The aim is to find, among 9 crystals of three elements, a crystal whose effective hole mass is 0.272 mₑ to within 0.040 mₑ. The effective hole mass was computed with optB88-vdW in SIESTA 5.4.2, one candidate at a time. We did not relax the structures again. They had already been relaxed with r2SCAN+D3(BJ). The following table lists the minimum direct gap of each candidate, taken from earlier calculations.

| candidate | minimum direct gap (eV) |
|---|---|
| GaInS2 (P6_3mc) | 1.03 |
| GaInSe2 (P3m1) | 0.52 |
| In3Se2S (Cm) | 0.51 |
| MgSn5O6 (P4mm) | 1.47 |
| Mo2SeS3 (P2_1/m) | 1.45 |
| Sn2Se3S (Pc) | 0.90 |
| HfSeS (P2_1/m) | 0.94 |
| PtSn2S6 (C2/m) | 1.51 |
| HfSeS (C2/m) | 0.85 |

For crystals of three elements, earlier results indicate that the effective hole mass is mostly larger where the minimum direct gap is larger. The choice of candidates follows this trend.

For the first candidate, GaInSe2, the calculation yields an effective hole mass of 0.199 mₑ.

This is below the target, so we turned to HfSeS (C2/m), whose minimum direct gap of 0.85 eV is larger. Its result is 0.298 mₑ.

This crystal satisfies the target of 0.272 mₑ, which ends the search.